Which of 15 crystals of space group P3m1 has a volume per atom of 31.99 Å³, within 0.80 Å³? The volume per atom is calculated for one candidate at a time with PBE in Quantum ESPRESSO 7.5. For each candidate the mean atomic mass is known beforehand:

| candidate | mean atomic mass (u) |
|---|---|
| Cd2TeS | 96 |
| CsKPtC2 | 78 |
| GePb2Se3 | 121 |
| Al2GaP3 | 36 |
| ZnPbS2 | 84 |
| ZrTa3Nb4N8 | 70 |
| Zn2TeS | 73 |
| AlInSbAs | 85 |
| TaNb2CN2 | 68 |
| Ga3Sb2P | 81 |
| GaSbP2 | 63 |
| InPd | 111 |
| Si3Ge2C | 40 |
| Hg2TeS | 140 |
| AlIn2AsP2 | 66 |

In earlier results for crystals of space group P3m1, those with a higher mean atomic mass mostly showed a larger volume per atom. Candidates are chosen with this in mind.

Calculation begins with AlInSbAs, whose volume per atom is 29.80 Å³. Too low, so the search turns to a higher mean atomic mass, choosing Cd2TeS (96 u), which gives 30.64 Å³. A straight line through the last two results puts the target at a mean atomic mass of about 114 u. Of those left, InPd comes nearest (111 u) and gives 19.98 Å³. With InPd the result moved away from the target, so mean atomic mass is an imperfect guide. Since the value is too low, Hg2TeS follows, with its higher mean atomic mass of 140 u. The result is 31.94 Å³. This meets the target of 31.99 Å³ within the tolerance, so the crystal is the one looked for.